For AlGaO3 (R3c), the aim is to find the strain along [0001] under uniaxial stress at which the band gap comes to 3.73 eV, within 0.01 eV, using PBEsol calculations in VASP. Within this work, runs are possible at 0, +0.8, +1.6 and +2.4 % and at no other settings.

With 0 % as the first setting, the result is 3.87 eV. A value that is too high at an end of the range leaves just one direction to go. So the search moves to +0.8 %. This run gives 3.83 eV. From a straight line through the last two points, about +2.80 % should reach the target. Running at the nearest setting, +2.4 %, gives 3.73 eV. The tolerance is satisfied at this point, which concludes the search.